### Among crystals of three elements, one with the right mean nearest-neighbour distance

The search covers 12 crystals of three elements, looking for one with a mean nearest-neighbour distance of 1.81 Å, within 0.03 Å. Each candidate is calculated separately with MACE-MPA-0 in MACE.

For each candidate, the table below gives its mean atomic mass, which is known beforehand.

| candidate | mean atomic mass (u) |
|---|---|
| HfSiS (P4/nmm) | 80 |
| Al3Sb2P (Cmc2_1) | 59 |
| MnFe4Co3 (Cmmm) | 57 |
| Nb2CN (P-6m2) | 53 |
| Cd2HgS3 (P6_3mc) | 87 |
| NaGe2N3 (Cmc2_1) | 35 |
| SrCrO4 (I4_1/amd) | 34 |
| LaY3O6 (Pm) | 50 |
| Ti2AlRu (P4/mmm) | 56 |
| Zn5CuO6 (P31m) | 41 |
| Li2TmIn (Heusler) | 74 |
| Mn2ZnNi3 (P4/mmm) | 59 |

Earlier results for crystals of three elements show that those with a higher mean atomic mass mostly have a larger mean nearest-neighbour distance. This guides the choice of the next candidate. The first candidate is Mn2ZnNi3, with a mean nearest-neighbour distance of 2.52 Å. Since the result is too high, the search turns to SrCrO4, whose mean atomic mass is lower at 34 u. Its result is 1.82 Å. The value lies within the tolerance, which makes this crystal the answer to the search.